At what share of P replaced by Sb does the density of InP (zinc blende) reach 5.50 g/cm³, within 0.04 g/cm³? Calculations with SCAN in VASP 6.6.1 were used to find out. Calculations are available only at the following settings: 0, 25, 50, 75 and 100 %.

A first calculation at 25 % yields 5.06 g/cm³. Too low so far, and one point is not enough to choose a direction. The second run, at 75 %, gives 5.51 g/cm³. The search is finished: the result lies within the tolerance, reached in two runs.